# Finding the strain along [110] under uniaxial stress that gives W (Pm-3n) a chosen mean nearest-neighbour distance

The strain along [110] under uniaxial stress is varied until the mean nearest-neighbour distance of W (Pm-3n), calculated with PBEsol in VASP, lies within 0.0006 Å of 2.5925 Å. The choice is limited to -1.5, -1, -0.5 and 0 %, since runs are possible only there.

At -1.5 %, the first run gives 2.5802 Å. The value so far is too low. Since stretching a crystal usually moves its atoms apart, the next setting is -0.5 %, which gives 2.5885 Å.

A straight line through the last two runs reaches the target at about -0.02 %. The nearest available setting, 0 %, gives 2.5927 Å. That lies close enough to the target of 2.5925 Å, and the search stops here.

For reference, the runs are listed below in the order they were made.

```json
[
  {"strain (%)": -1.5, "mean nearest-neighbour distance (Å)": 2.5802},
  {"strain (%)": -0.5, "mean nearest-neighbour distance (Å)": 2.5885},
  {"strain (%)": 0, "mean nearest-neighbour distance (Å)": 2.5927}
]
```